The question is which of 11 sheets that contain lithium reaches an electron affinity of 4.6 eV, with a tolerance of 0.2 eV. HSE06@PBE calculations in GPAW test one candidate at a time. Before these calculations, all structures had been relaxed with PBE+D3(BJ). The following values of band gap for the candidates come from earlier calculations.

```
candidate            form  band gap (eV)
NaLiNb2Br12  single layer          2.868
LiBiBr4      single layer          3.338
LiIO4            4 layers          3.748
LiAuI4           2 layers          1.261
LiBiCl4      single layer          3.841
LiGaCl4          2 layers          4.543
Li4I2O           2 layers          5.534
Li2ReCl6     single layer          2.924
Li2TeO3          2 layers          4.633
LiPH2O2      single layer          6.811
Li3AlGa2S6   single layer          3.811
```

Within sheets that contain lithium, band gap and electron affinity mostly move in opposite directions in earlier results, with a larger band gap giving a smaller electron affinity. This guides which candidate comes next.

First up is LiGaCl4, with a result of 4.2 eV. The value falls short, so the next candidate has a smaller band gap: Li3AlGa2S6 (3.811 eV), giving 3.9 eV. Li3AlGa2S6 goes the wrong way, which shows that band gap is not all that matters. The search continues from here. Since the value is too low, LiBiBr4 follows, with its smaller band gap of 3.338 eV. The result is 4.2 eV. Linear estimate from the last two results: a band gap of about 2.707 eV. The closest remaining candidate is NaLiNb2Br12, at 2.868 eV, giving 4.6 eV. It is therefore the crystal that was sought, and no further candidates need checking.